## Biaxial strain in the (001) plane as a means to set the band gap of AlGa2As3 (Imm2)

At which biaxial strain in the (001) plane does the band gap of AlGa2As3 (Imm2) come to 2.450 eV, within 0.020 eV? This is answered with PBE0@PBE in GPAW. The structures used here come from an earlier relaxation with PBEsol. The available runs are limited to -2, -1, 0, +1 and +2 %.

The first run, at 0 %, gives 2.329 eV. This lies below the target. To find the direction, a second run is made at -1 %. The result is 2.390 eV.

A straight line through the last two points crosses the target at about -2.0 %. The run at -2 %, the nearest setting, gives 2.442 eV. This is within the tolerance. The search ends here.

The table below lists all runs in the order in which they were made.

```
strain (%)	band gap (eV)
0	2.329
-1	2.390
-2	2.442
```